The workflow varies the strain along [110] under uniaxial stress for YSc2InN4 (I4/mmm). It stops when the calculated band gap is within 0.007 eV of 0.615 eV. All runs use PBE in VASP. Runs are possible only at the following settings: -2.4, -1.6, -0.8 and 0 %.

Run one uses -2.4 %. It yields 0.601 eV. With -0.8 %, the second run gives 0.671 eV. It is chosen because the first run, made at the end of the range, gave a value that is too low. Only one side of the range was left to search.

The target lies between the results at -2.4 % and -0.8 %. The next run is at -1.6 %, between these two settings. It gives 0.638 eV. The results for the neighbouring settings -2.4 % and -1.6 % enclose the target of 0.615 eV. Both lie outside the tolerance. The workflow reports -2.4 % as the closest, with 0.601 eV. A straight line through the two results crosses the target at about -2.10 %.